Picking out a crystal of wanted minimum direct gap from crystals of space group R3

Among 9 crystals of space group R3, we look for a minimum direct gap of 1.39 eV within 0.20 eV. Candidates are run one after another with WC in GPAW 26.7.0. Structural relaxation was done separately, with PBEsol.

Known values of mean atomic mass for all candidates:

| candidate | mean atomic mass (u) |
|---|---|
| LuAl3O6 | 35.2 |
| AlGa5As6 | 68.8 |
| InCo3O6 | 38.8 |
| AlGa5N6 | 38.3 |
| Al3GaO6 | 24.7 |
| MgZnSn2O6 | 42.3 |
| Li2TaNbO6 | 38.4 |
| Al3InO6 | 29.2 |
| Mg2SiGeO6 | 24.5 |

Guiding the search is a trend seen earlier in crystals of space group R3, whose members with a higher mean atomic mass mostly show a smaller minimum direct gap. We start with LuAl3O6, which gives 5.06 eV. The value lies above the target. Next is AlGa5As6, whose mean atomic mass of 68.8 u is higher, and it gives 0.58 eV. Below target, so we choose a lower mean atomic mass. MgZnSn2O6 (42.3 u) gives 2.06 eV. The search ends without a match. Going by the results so far and the rule that guided the search, the wanted crystal should have a mean atomic mass between 42.3 u and 68.8 u, but none of the untried candidates falls in that range. The closest result came from MgZnSn2O6, at 2.06 eV.